**Minimum direct gap of WTeSe (single layer) as a function of biaxial strain in its plane**

The minimum direct gap of WTeSe (single layer) depends on the biaxial strain in its plane. The setting at which it reaches 1.17 eV, within 0.02 eV, is located here by calculations with MS2 in VASP 6.6.1. Calculations can be performed only at the following settings: 0, +1, +2 and +3 %.

The search begins at 0 %, where the value obtained is 1.51 eV.
A value that is too high at the extreme setting used first confines the search to one side. Accordingly, the next run is made at +1 % and gives 1.39 eV.
Drawing a straight line through the two most recent results, one expects the target at roughly +2.8 %. At +3 %, the nearest setting to this, the value is 1.17 eV.
This result agrees with the target of 1.17 eV within the tolerance, and the search ends after three runs.